We are looking for a crystal with a surface energy of 1.46 J/m², within 0.05 J/m², among 11 films with (111) faces. The surface energy of each candidate is calculated with SevenNet-0 in SevenNet 0.13.0, one by one. Earlier calculations already give the mean nearest-neighbour distance of each candidate, as listed below.

```
candidate   crystal structure    film  mean nearest-neighbour distance (Å)
La3In(111)         Cu3Au type  14.7 Å                               3.5145
Au(111)                   fcc  11.8 Å                               2.9495
SrBi3(111)         Cu3Au type   8.6 Å                               3.4141
NiSi2(111)           fluorite   6.3 Å                               2.3281
CeB6(111)               Pm-3m   9.5 Å                               1.7867
Pt3O4(111)              Pm-3n   4.8 Å                               1.9360
CoCu3(111)         Cu3Au type   4.1 Å                               2.5352
FeNi3(111)         Cu3Au type   6.0 Å                               2.4629
Fe3Si(111)         Cu3Au type   6.2 Å                               2.4906
Al(111)                   fcc  16.2 Å                               2.8361
MgCd3(111)         Cu3Au type   7.7 Å                               3.1391
```

For films with (111) faces, earlier results show that mean nearest-neighbour distance and surface energy tend to move in opposite directions: a larger mean nearest-neighbour distance mostly means a lower surface energy. We use this to pick the next candidate.

The first candidate is Au(111), with a surface energy of 0.72 J/m². That is too low, so the next pick has a smaller mean nearest-neighbour distance: NiSi2(111), at 2.3281 Å. It gives 0.82 J/m². The value lies below the target. A crystal with a smaller mean nearest-neighbour distance should help, so CeB6(111) (1.7867 Å) is next, giving 1.47 J/m². That settles it: this crystal is the one we were after.